# Screening of crystals of space group P4_2/nmc for effective electron mass

Calculations with PBEsol in VASP 6.6.1 are used to search 9 crystals of space group P4_2/nmc for an effective electron mass of 0.73 mₑ, within 0.02 mₑ. One candidate is calculated at a time.

The following table summarises the minimum direct gap of the candidates, taken from earlier calculations.

| candidate | minimum direct gap (eV) |
|---|---|
| CsInCl4 | 3.8 |
| Pb2OF2 | 2.9 |
| RbClO4 | 5.6 |
| ZrS2 | 0.8 |
| Sn2OF2 | 2.2 |
| ZrO2 | 4.1 |
| TiO2 | 2.4 |
| Ge2OF2 | 2.7 |
| SnO2 | 1.0 |

Among crystals of space group P4_2/nmc, a larger minimum direct gap has in earlier results mostly gone with a larger effective electron mass. The choice of candidates is guided accordingly.

The search begins with ZrS2. Its effective electron mass is calculated as 0.15 mₑ.

Since the result falls short of the target, the next candidate should have a larger minimum direct gap. This is ZrO2 (4.1 eV), which gives 0.76 mₑ.

Using a linear estimate from the last two results, the target corresponds to a minimum direct gap of about 3.9 eV. CsInCl4 is closest with 3.8 eV, and its calculation yields 0.60 mₑ.

After three runs, no untried candidate lies within the expected range of minimum direct gap, which runs from 3.8 eV to 4.1 eV. The nearest value recorded was 0.76 mₑ, for ZrO2. The search therefore ends here without a result.